The in-plane stress of NiPdSi2 (P2_1/m) as a function of the biaxial strain in the (001) plane

To find the biaxial strain in the (001) plane that brings the in-plane stress of NiPdSi2 (P2_1/m) to -1.2 GPa within 0.2 GPa, a series of PBEsol calculations was run in VASP 6.6.1. Calculations are, however, available only at -1, -0.5, +0.5 and +1 %, so the answer must be drawn from these settings alone.

At -1 %, the calculation yields -2.4 GPa.

It is known that more stretching needs more tensile stress. As the result obtained so far is too low, the search moves accordingly to -0.5 %, where the value is -1.1 GPa.

The search ends at -0.5 %, which gives -1.1 GPa and thus meets the target of -1.2 GPa. It required two runs.

The runs, interpolated, suggest that -1.2 GPa itself corresponds to approximately -0.538 %.